A worked search: mean nearest-neighbour distance across crystals that contain germanium

Among 11 crystals that contain germanium, we look for a mean nearest-neighbour distance of 2.6164 Å. Anything within 0.0400 Å will do. The mean nearest-neighbour distance comes from AM05 calculations in VASP, done for one candidate after another. We already know the mean atomic mass for every candidate. Here it is:

| candidate | mean atomic mass (u) |
|---|---|
| GeO2 (P6_222) | 34.88 |
| Al2GeC (P6_3/mmc) | 34.65 |
| Ti2VGe6 (C222) | 64.72 |
| Si2GeSnO8 (Imm2) | 31.29 |
| V2Si3Ge (Amm2) | 43.13 |
| HfZn2GeO6 (R3) | 47.79 |
| HfSiGe2O8 (Cmmm) | 39.99 |
| Sc3Ge2Cl (P-3m1) | 52.60 |
| Si7Ge (P-43m) | 33.65 |
| MnRh2Ge (Heusler) | 83.35 |
| GeSn (P2) | 95.67 |

Among crystals that contain germanium, a higher mean atomic mass mostly goes with a larger mean nearest-neighbour distance. This guides our choice.

The first candidate is HfZn2GeO6. Its mean nearest-neighbour distance comes out at 1.9507 Å. With the result below the target, the search moved to GeSn, whose mean atomic mass is higher at 95.67 u, and obtained 2.7677 Å. From a straight line through the last two results, we expect the target near a mean atomic mass of 86.80 u. Among those left, MnRh2Ge is nearest, with 83.35 u. There we get 2.5924 Å. So this is the crystal that matches the target of 2.6164 Å. The search ends.